For WSiGe (Cmmm), the share of Ge replaced by Sn is sought at which the lattice parameter a equals 4.608 Å, within 0.003 Å. Calculations with LDA, carried out in the unnamed plane-wave code, provide the answer. It should be understood that results can be obtained solely at 0, 8.33, 12.5 and 25 %.

A first calculation at 0 % yields 4.579 Å.

The first run used a setting at one end of the available range, and its result was too low. Only settings on one side therefore remain, and the next run uses 12.5 %, which gives 4.607 Å.

The deviation from the target is within the tolerance, and the search ends here.